Among 13 crystals that contain tin, a crystal with a volume per atom of 16.36 Å³ within 0.70 Å³ is sought. The candidates are calculated one after another with SG4 in VASP 6.6.1.

The table below lists the known mean atomic mass of each candidate.

| candidate | structure | mean atomic mass (u) |
|---|---|---|
| Cd2GeSnP4 | I-4 | 67.5 |
| BaSnO3 | cubic perovskite | 60.8 |
| CdCu2SnTe4 | I-42m | 108.6 |
| Sn3PbTe4 | Pm-3m | 134.2 |
| SnTe | rock salt | 123.2 |
| PtSn3Te8 | P-3m1 | 131.0 |
| CuAgAuSn | Pmmm | 121.8 |
| Pt3SnTe8 | P-3m1 | 143.7 |
| SnTe2 | CdI2 type | 124.6 |
| Cu2HgSnTe4 | Fmm2 | 119.6 |
| NiSn | NiAs type | 88.7 |
| TiSnO4 | I-4m2 | 38.4 |
| AuSn | NiAs type | 157.8 |

Earlier results for crystals that contain tin show that those with a higher mean atomic mass mostly have a larger volume per atom. This trend was used to guide the choice of candidates. The search is begun with BaSnO3, giving 14.03 Å³. This result is too low, so a crystal with a higher mean atomic mass is taken next: NiSn, with a mean atomic mass of 88.7 u. It gives 16.74 Å³. The target of 16.36 Å³ is reached within the tolerance, and the search was completed after two runs with this crystal.